**The band gap of Si2GeC (I-42d) as a function of biaxial strain in the (001) plane**

Calculations with r2SCAN in VASP 6.6.1 were used to determine the biaxial strain in the (001) plane for which Si2GeC (I-42d) reaches a band gap of 0.600 eV, within 0.020 eV. Calculations are available only at -1, 0, +1 and +2 %, so the answer is limited to these settings.

The first run, at 0 %, gives 0.746 eV.

The value is above the target, but a single run gives no direction, so we tried −1 % next and obtained 0.864 eV.

A linear estimate from the last two runs points to about +1.2 %. We used +1 %, as near to this as possible, and found 0.590 eV.

The result falls within the tolerance, so no further runs are needed. In total the search took three runs.

Taken together, the runs described above are shown in the table below in the sequence in which they were done.

\begin{tabular}{lr}
\hline
strain (\%) & band gap (eV) \\
\hline
0 & 0.746 \\
-1 & 0.864 \\
1 & 0.590 \\
\hline
\end{tabular}